Which of 11 films with (11-20) faces that contain nitrogen has an ionisation energy of 5.83 eV, within 0.04 eV? We calculate the ionisation energy with PBE in the unnamed plane-wave code, one candidate after another. Earlier calculations give the mean nearest-neighbour distance of each candidate, as the following table lists.

| candidate | crystal structure | film | mean nearest-neighbour distance (Å) |
|---|---|---|---|
| Al2PN(11-20) | P3m1 | 5.2 Å | 1.9737 |
| AlIn4Sb3N2(11-20) | R3m | 8.3 Å | 2.3916 |
| Al6GaIn2N9(11-20) | – | 10 Å, Ga at the surface | 1.9024 |
| In5As4N(11-20) | R3m | 6.3 Å | 2.5077 |
| GaAlN2(11-20) | P3m1 | 4.8 Å | 1.8529 |
| AlN(11-20) | wurtzite | 9.4 Å | 1.8520 |
| In2PN(11-20) | P3m1 | 3.9 Å | 2.1762 |
| Ga2In2SbAsN2(11-20) | – | 7 Å, Sb at the surface | 2.1900 |
| YScInN3(11-20) | P3m1 | 10.1 Å | 2.1819 |
| AlBPN(11-20) | P3m1 | 6.3 Å | 1.6985 |
| Ga2AsN(11-20) | R3m | 7.3 Å | 2.0642 |

Among films with (11-20) faces that contain nitrogen, a larger mean nearest-neighbour distance mostly goes with a lower ionisation energy, according to earlier results. The search uses this to pick the next candidate.

For the first candidate, Al2PN(11-20), the calculation yields 5.38 eV.

To bring the result up, we take a crystal with a smaller mean nearest-neighbour distance, namely AlN(11-20) at 1.8520 Å. Its result is 5.82 eV.

With this value within the tolerance, the search has found its crystal after two runs.